The target is an in-plane stress of 7.322 GPa ± 0.700 GPa for CoNi2Cu6Pt3 (Pmm2). The biaxial strain in the (100) plane is varied and each setting is evaluated with PBEsol in VASP 6.6.1. Calculations are available only at the following settings: -2.4, -1.2, +1.2 and +2.4 %.

The first setting, +1.2 %, yields 3.826 GPa. The result so far is too low. Given that more stretching needs more tensile stress, +2.4 % is chosen next and yields 7.604 GPa. This lies within the tolerance, and the search ends. The interpolated setting for exactly 7.322 GPa is about +2.31 %.